Question: which of the 15 crystals of space group P4/mmm reaches a mean nearest-neighbour distance of 2.80 Å, within 0.03 Å? It is answered by calculating one candidate at a time with PET-OMat-S in UPET.

For all candidates, the mean atomic mass is given below:

<table>
<tr><th>candidate</th><th>mean atomic mass (u)</th></tr>
<tr><td>La2ZrCoO6</td><td>52.4</td></tr>
<tr><td>ScVCd2O6</td><td>41.7</td></tr>
<tr><td>Fe5Pt</td><td>79.1</td></tr>
<tr><td>FeCoNi5Pt</td><td>75.4</td></tr>
<tr><td>LiNiO2</td><td>24.4</td></tr>
<tr><td>Ba2LuCu3O6</td><td>61.4</td></tr>
<tr><td>YCd4PO4</td><td>63.4</td></tr>
<tr><td>Sr6SbPN2</td><td>70.6</td></tr>
<tr><td>InTlSeS</td><td>107.6</td></tr>
<tr><td>In2PN</td><td>68.7</td></tr>
<tr><td>Ca2VMnO6</td><td>28.2</td></tr>
<tr><td>CoSi</td><td>43.5</td></tr>
<tr><td>HfZn2Ge</td><td>95.5</td></tr>
<tr><td>ZnPt</td><td>130.2</td></tr>
<tr><td>SrCdO2</td><td>58.0</td></tr>
</table>

To choose the next candidate, use the trend seen earlier for crystals of space group P4/mmm: those with a higher mean atomic mass mostly have a larger mean nearest-neighbour distance.

The first candidate is FeCoNi5Pt, with a mean nearest-neighbour distance of 2.51 Å.

Below the target: a higher mean atomic mass is needed, and InTlSeS, at 107.6 u, gives 2.86 Å.

Drawing a straight line through the last two results gives a mean atomic mass of about 102.1 u for the target. Next, then, is HfZn2Ge (95.5 u), with 2.80 Å.

This is the crystal that was looked for, so the search ends here.